Selection by band gap among crystals that contain oxygen

The task is to find which of 11 crystals that contain oxygen has a band gap of 1.5 eV, within 0.1 eV. The band gap is calculated for one candidate at a time with PBEsol+D3 in SIESTA.

The formation energy of each candidate is known from earlier calculations and is listed below.

```
candidate    structure  formation energy (eV/atom)
La2B4BrClO8         P1                     -2.9280
Ag2CO3        P6_3/mmc                     -0.6629
BaSrO4            I422                     -2.0287
Al2O3             R-3c                     -3.1812
K2Li2I2O        I4/mmm                     -1.6366
Mg3Zn3SeO5         R32                     -1.7767
Ge2CO6            C222                     -1.2122
ZnCdO2            P3m1                     -1.2820
LiNO2             Imm2                     -1.1476
MgZnO2           P-3m1                     -2.2510
MgGaInO4           R3m                     -2.1643
```

The choice is guided by a trend seen in earlier results for crystals that contain oxygen: where the formation energy is higher, the band gap is mostly smaller. For La2B4BrClO8, the first candidate, the calculation gave 4.1 eV. Too high. Following the rule of thumb, Mg3Zn3SeO5 was chosen next for its higher formation energy of -1.7767 eV/atom, and it gave 0.9 eV. Drawing a straight line through the previous two results pointed to a formation energy of about -1.9926 eV/atom. Among those left, BaSrO4 (-2.0287 eV/atom) was closest. Its result was 2.3 eV. The search ends here without a match. On the results so far and the rule that guided the search, the wanted crystal should have a formation energy between -2.0287 eV/atom and -1.7767 eV/atom, yet none of the untried candidates falls in that range. The closest result was that of Mg3Zn3SeO5, at 0.9 eV.